The density across crystals that contain silver: a search for a set value

The task is to find which of 10 crystals that contain silver has a density of 4.5 g/cm³, within 0.3 g/cm³. The density is calculated for one candidate at a time with PBEsol in VASP 6.6.1.

The candidates and their known mean atomic mass are listed below.

\begin{tabular}{lrr}
\hline
candidate & structure & mean atomic mass (u) \\
\hline
In2AgSn2 & Fmm2 & 115.0 \\
AgSn & P4/mmm & 113.3 \\
CuAgSn & I4mm & 96.7 \\
NaAgCl2 & R3m & 50.4 \\
AgIr & P4/mmm & 150.0 \\
Ag6Au5Sb3 & P3m1 & 142.7 \\
AgPt2BiO4 & I4/mmm & 96.4 \\
BaAgAs & P6\_3/mmc & 106.7 \\
La6Ag2SiGeS14 & P3 & 66.6 \\
AlAg & P2\_13 & 67.4 \\
\hline
\end{tabular}

Earlier results for crystals that contain silver show that those with a higher mean atomic mass mostly have a higher density. This guides the choice of candidates. For the first candidate, CuAgSn, the density comes out as 9.3 g/cm³. This is above the target, so a crystal with a lower mean atomic mass is taken next: NaAgCl2, with a mean atomic mass of 50.4 u. It gives 3.1 g/cm³. Joining the two latest results by a straight line gives a mean atomic mass of roughly 60.9 u for the target. Among those left, La6Ag2SiGeS14, with 66.6 u, lies nearest. Its result is 5.0 g/cm³. With a target of 4.5 g/cm³, the search yields no match after three runs. The results and the guiding rule indicate a mean atomic mass between 50.4 u and 66.6 u for the wanted crystal, but the untried candidates all lie outside this interval. The result nearest to it was that of La6Ag2SiGeS14, 5.0 g/cm³.